# Finding the biaxial strain in the (11-20) plane that gives InGaZnO4 (R3m) a chosen mean nearest-neighbour distance

For InGaZnO4 (R3m), the mean nearest-neighbour distance should reach 1.9693 Å, within 0.0030 Å. The task is to find the biaxial strain in the (11-20) plane at which this happens. Each run is a PBEsol calculation in VASP 6.6.1. We were limited to runs at -3, -1.5, 0, +1.5 and +3 %.

At 0 %, the first run gives 1.9850 Å.

So far the result is too high. Since stretching a crystal usually moves its atoms apart, the next setting should be -3 %. The run with -3 % gives 1.9560 Å.

The last two runs define a straight line. This line reaches the target at roughly -1.6 %. The run at the nearest setting, -1.5 %, gives 1.9696 Å.

This is within the tolerance. The search is complete.